# Screening crystals of three elements for a chosen band gap

This section records a search among 10 crystals of three elements for one with a band gap of 2.337 eV, within 0.100 eV. Each candidate was calculated in turn with PBEsol in GPAW.

I start from the formation energies obtained in earlier calculations, which the table below gives for each candidate.

\begin{tabular}{lrr}
\hline
candidate & structure & formation energy (eV/atom) \\
\hline
NaBS2 & P2\_1/c & -0.7191 \\
CsRbBr2 & P4/mmm & -1.8681 \\
RbAu3Se2 & P-3m1 & -0.3629 \\
Fe2PdPt & I4/mmm & -0.1265 \\
MgZn3S4 & Pmn2\_1 & -0.9697 \\
CoCuAg2 & Pmm2 & 0.3287 \\
HfSiGe2 & P-4m2 & 0.4148 \\
HfNbN2 & P6\_3/mmc & -1.5383 \\
NbInO4 & P2/c & -2.3273 \\
RuMoN2 & R-3m & 0.1767 \\
\hline
\end{tabular}

For crystals of three elements, earlier results indicate that a higher formation energy mostly goes with a smaller value of band gap, and I chose the candidates with this in mind. A first run for RbAu3Se2 gives 1.101 eV. Too low, so I looked for a lower formation energy and took MgZn3S4 (−0.9697 eV/atom). The result is 2.351 eV. So this is the crystal that the search was meant to find, reached after two runs.